## WMoSi4 (Cmmm): adjusting thickness of a film with (010) faces to reach a set surface energy

We looked for the thickness of a film with (010) faces at which WMoSi4 (Cmmm) has a surface energy of 2.407 J/m², to within 0.001 J/m², using PBE in VASP. Only the settings 3.9, 7.9, 11.8 and 15.7 Å were available for the runs.

Starting at 7.9 Å, we obtained 2.342 J/m².

The value fell short of the target. To find the direction, we added a run at 3.9 Å and obtained 2.330 J/m².

Wrong direction. We switched to the other side with a run at 11.8 Å, which gave 2.407 J/m².

The value was within the tolerance, so we stopped after three runs.